Using GPAW 26.7.0 with PBE+D3(BJ), we search for the biaxial strain in the (0001) plane at which the volume per atom of TaBiSe4 (P-6m2) equals 24.107 Å³ within 0.050 Å³. Calculations are possible at -1.5, -0.75, 0, +0.75 and +1.5 %, but not at any setting in between.

A first run at +0.75 % yields 24.326 Å³. The current value is too high, and stretching a crystal usually gives it more volume. This points towards 0 %, where the result is 24.095 Å³. This is within the tolerance, so the search stops here. An interpolation between the runs suggests that the value would be exactly 24.107 Å³ at roughly +0.039 %.